**Finding the biaxial strain in the (010) plane that gives SrCu2O3 (Cmmm) the volume per atom I want**

Which biaxial strain in the (010) plane brings the volume per atom of SrCu2O3 (Cmmm) to 12.673 Å³, within 0.030 Å³, can be answered with PBEsol calculations in GPAW, and that is what was done here. Runs are only possible at -3.6, -2.4, -1.2 and 0 %, so the answer has to come from one of those settings.

Starting at -3.6 %, the calculation yields 12.486 Å³.

Because stretching a crystal usually gives it more volume, a result that is too low points toward -2.4 %. Running that setting gives 12.690 Å³. The result is within the tolerance, which ends the search after two runs.